Problem: for MnCo (WC type), which strain along [0001] under uniaxial stress brings the transverse strain to -0.6 % within 0.1 %? Each trial is an r2SCAN calculation in GPAW 26.7.0. The search is restricted to -3, -1.5, +1.5 and +3 %, since no other settings can be run.

The first run, at -1.5 %, gives 0.3 %.

Because a crystal that is stretched in one direction usually shrinks across it, a result that is too high calls for +3 % next. It gives -0.6 %. Answer: +3 %, which gives -0.6 %. Two runs were needed in all.